Screening of crystals that contain iodine for a given mean nearest-neighbour distance

Task: find which of 11 crystals that contain iodine has a mean nearest-neighbour distance of 2.67 Å, within 0.03 Å. The mean nearest-neighbour distance is calculated for one candidate at a time with PBEsol in GPAW.

For guidance, the mean atomic mass of each candidate is known and tabulated here.

| candidate | structure | mean atomic mass (u) |
|---|---|---|
| Rb2PtI6 | Fm-3m | 125.27 |
| ScAs2S4I | P4/mmm | 56.24 |
| Cs2LiGaI6 | P4/mmm | 110.39 |
| BaSrPI | R3m | 95.71 |
| Ba4I3ClF4 | I4mm | 86.79 |
| Rb2Au2IBr5 | P1 | 109.13 |
| Cs2IBr | Pmmm | 118.16 |
| SrLi4Se2I2 | P4/mmm | 58.57 |
| ScSb2S4I | P4/mmm | 67.95 |
| BaICl | half-Heusler | 99.89 |
| Ba2IBrF2 | P2_1/m | 86.58 |

Earlier results for crystals that contain iodine show that those with a higher mean atomic mass mostly have a larger mean nearest-neighbour distance. This guides the choice of candidates.

Starting with Rb2Au2IBr5, the calculated mean nearest-neighbour distance is 2.71 Å. Since the result is above target, BaICl is chosen for its lower mean atomic mass of 99.89 u. It gives 3.37 Å. BaICl deviates from the expected trend: its value moved away from the target. Mean atomic mass alone does not determine the outcome. Continuing. Since the result is above target, ScAs2S4I is chosen for its lower mean atomic mass of 56.24 u. It gives 2.51 Å. Linear estimate from the last two points: mean atomic mass about 64.36 u. The closest remaining candidate is ScSb2S4I, at 67.95 u, which yields 2.68 Å. The value agrees with 2.67 Å within tolerance, which identifies this crystal as the one being searched for.